## Target lattice parameter a of Bi3As5Te6 (Pm) and the corresponding share of Bi replaced by Sb

Calculations with r2SCAN in VASP 6.6.1 were used to find the share of Bi replaced by Sb at which Bi3As5Te6 (Pm) attains a lattice parameter a of 7.147 Å, within 0.006 Å. Calculations can be performed only at the following settings: 0, 33.3, 66.7 and 100 %.

The first run, at 33.3 %, gave 7.163 Å.
The result exceeds the target. Since one run cannot indicate the direction, a further run was made at 0 %, which yielded 7.222 Å.
The change moved away from the target. A run at 66.7 %, on the opposite side, gave 7.133 Å.
No setting was found to meet the target. Results for 33.3 % and 66.7 %, which are adjacent among the available settings, enclose 7.147 Å, yet both lie outside the tolerance. Linear interpolation places the target near 51 %. The closest result, 7.133 Å, was obtained for 66.7 %.